### Picking from crystals that contain zinc a crystal with the right elastic constant C13

To find a crystal with an elastic constant C13 of 44.5 GPa (within 0.9 GPa) among 10 crystals that contain zinc, I ran r2SCAN+D3(BJ) calculations in GPAW, one candidate after another. For each candidate, the volume per atom is known from earlier work, and I've listed it below.

| candidate | volume per atom (Å³) |
|---|---|
| ZnSe (wurtzite) | 22.2 |
| Zn2SeS (P-4m2) | 20.7 |
| Zn3HgSe2S2 (P3m1) | 22.3 |
| ZnHgSe2 (P6_3mc) | 25.5 |
| ZnCdTe2 (P3m1) | 31.0 |
| ZnCl2 (P4_2/nmc) | 23.5 |
| ZnCd2Te2S (P3m1) | 29.0 |
| Zn4TeS3 (P3m1) | 21.2 |
| ZnHgS2 (P6_3mc) | 22.3 |
| ZnHg2Te2S (P3m1) | 29.4 |

For crystals that contain zinc, previous results suggest that where the volume per atom is larger, the elastic constant C13 is mostly lower. I let that guide the search.

1. First up was ZnCdTe2, at 28.6 GPa.
2. That is too low, so the next candidate had a smaller volume per atom: ZnHgSe2, at 25.5 Å³. It gave 42.0 GPa.
3. Drawing a straight line through the two latest results gives about 24.5 Å³ for the volume per atom. ZnCl2, at 23.5 Å³, is the nearest of the remaining crystals, and its result was 14.4 GPa.
4. The result for ZnCl2 moved away from the target, against the rule of thumb, so the volume per atom is clearly not all that counts. With the result too low, I turned to Zn2SeS, which has a smaller volume per atom (20.7 Å³), and obtained 61.8 GPa.
5. Being above the target, this pointed towards a larger volume per atom, so I took Zn3HgSe2S2 next, with a volume per atom of 22.3 Å³, and got 44.6 GPa.

This crystal fits the target, so no further candidates needed checking.